Thickness of a hydrogen-capped film with (11-20) faces as a control on the band gap of SiGe (P-3m1)

We ask at which thickness of a hydrogen-capped film with (11-20) faces the band gap of SiGe (P-3m1) reaches 2.6 eV, within 0.1 eV, and answer with PBE calculations in VASP. Runs are available at 4, 5.9, 7.9 and 9.9 Å and at no other setting.

We start at 9.9 Å and obtain 1.1 eV. With the first run at an end setting already too low, the search continues in the one direction left open. It tries 7.9 Å and obtains 1.4 eV. Since the last step goes the right way but stops short, we move on to 5.9 Å and get 1.9 eV. The value moves toward the target without reaching it, so the next run goes further, to 4 Å, and yields 2.6 eV. This is within the tolerance, so the search ends.